The question is at which pressure the phonon-limited electron mobility at 300 K of K2S (antifluorite) reaches 61.07 cm²/(V s), within 2.00 cm²/(V s). Calculations with PBEsol in Quantum ESPRESSO 7.5 answer it. Mobilities combine HSE06 bands (VASP) with GGA electron–phonon couplings (Quantum ESPRESSO). No runs can be made at settings other than 2, 4, 6 and 8 GPa.

A first run at 6 GPa gives 87.02 cm²/(V s).

The value is too high. A single run cannot show the direction. So a second run is made at 2 GPa, giving 61.90 cm²/(V s). This lies within the tolerance. The search ends after two runs.